**Finding the pressure that gives HfSn2S6 (C2/m) the wanted mean nearest-neighbour distance**

At what pressure does the mean nearest-neighbour distance of HfSn2S6 (C2/m) come to 2.5569 Å, within 0.0020 Å? This is settled by calculations with UPET 0.3.1 using PET-OMat-S+D3(BJ). Because runs can be performed only at 0, 1.5, 3, 4.5 and 6 GPa, the discussion that follows is confined to these settings.

The first run, at 0 GPa, gives 2.5610 Å. The result so far was too high, and since pressure usually brings the atoms closer together, the next run used 3 GPa, which gave 2.5441 Å. The values at 0 GPa and 3 GPa fall on either side of the target, which leads to a calculation at 1.5 GPa between them, with the result 2.5516 Å. No available setting satisfies the target of 2.5569 Å. The results for the adjacent settings 0 GPa and 1.5 GPa lie on either side of it without coming within the tolerance, and the nearer of them, 0 GPa, gives 2.5610 Å. Interpolating linearly between the two suggests that the target would be reached at about 0.7 GPa.

For reference, the table below lists every run discussed so far, arranged in the sequence in which it was performed.

```
pressure (GPa)  mean nearest-neighbour distance (Å)
0                                            2.5610
3                                            2.5441
1.5                                          2.5516
```